The question was which of 12 crystals that contain barium had a Debye temperature of 235.0 K, within 10.0 K. We calculated the Debye temperature one candidate at a time, with PET-OMat-S in UPET 0.3.1.

For every candidate the mean atomic mass was on hand from the start, listed in the table below.

<table>
<tr><th>candidate</th><th>structure</th><th>mean atomic mass (u)</th></tr>
<tr><td>BaAl2</td><td>cubic Laves</td><td>64</td></tr>
<tr><td>BaMnBiP</td><td>I4/mmm</td><td>108</td></tr>
<tr><td>BaSrAl2Pt2</td><td>Pmm2</td><td>112</td></tr>
<tr><td>BaPt2B2</td><td>I4/mmm</td><td>110</td></tr>
<tr><td>BaPbS2</td><td>P2_1/c</td><td>102</td></tr>
<tr><td>BaFe2PbO6</td><td>P4/mmm</td><td>55</td></tr>
<tr><td>BaZrPCl</td><td>R3m</td><td>74</td></tr>
<tr><td>BaHfAl2O6</td><td>R3</td><td>47</td></tr>
<tr><td>BaGa4Cu3</td><td>P4/mmm</td><td>76</td></tr>
<tr><td>Ba2FeTeO6</td><td>Fm-3m</td><td>55</td></tr>
<tr><td>BaHg2SnSe4</td><td>I222</td><td>122</td></tr>
<tr><td>BaSrMg4</td><td>P6_3mc</td><td>54</td></tr>
</table>

Earlier work on crystals that contain barium had shown that a higher mean atomic mass mostly meant a lower Debye temperature, so we chose accordingly.

We started with BaAl2, which gave 337.1 K. To bring the value down, the next pick had a higher mean atomic mass. It was BaGa4Cu3, whose mean atomic mass was 76 u, and the result was 228.4 K. That matched the target of 235.0 K, and the search ended after two runs.